There are 14 crystals that contain zinc to choose from. We want one with a minimum direct gap of 1.0 eV, give or take 0.2 eV. We calculate one candidate at a time with vdW-DF2 in SIESTA. The structures used here come from an earlier relaxation with PBE.

For each candidate, the mean atomic mass is known in advance. The values are listed here.

```
candidate   structure  mean atomic mass (u)
ZnAl4CdO8       F-43m                 29.55
ZnIn4CdO8       F-43m                 54.65
Sc4ZnCdO8       F-43m                 34.69
Zn3CdO4          Amm2                 46.57
ZnGa4CdO8       F-43m                 41.76
Zn3Sb2O8         C2/c                 43.67
SrZnPF         P4/nmm                 50.74
Ba2ZnB6O12        R-3                 28.42
ZnAs             Pbca                 70.15
MgZn3O4         P-43m                 35.56
Zn3P2O8          C2/c                 29.70
Mg4Zn3O7          R3m                 28.95
Zn3As2O8         C2/c                 36.46
MgZnAl4O8       F-43m                 23.26
```

Earlier results for crystals that contain zinc show a trend. Those with a higher mean atomic mass mostly have a smaller minimum direct gap. I used this to choose the next candidate.

1. For MgZn3O4, the first candidate, we get 1.6 eV.
2. This is too high. So we pick a crystal with a higher mean atomic mass: ZnGa4CdO8, with 41.76 u. It gives 1.9 eV.
3. For ZnGa4CdO8, the result went the wrong way. The rule of thumb does not hold here. The mean atomic mass alone does not decide the result. The search goes on. Since the result is too high, we look for a higher mean atomic mass. SrZnPF has 50.74 u. Its result is 0.9 eV.

This is within the tolerance. So this crystal is the one, found after three runs.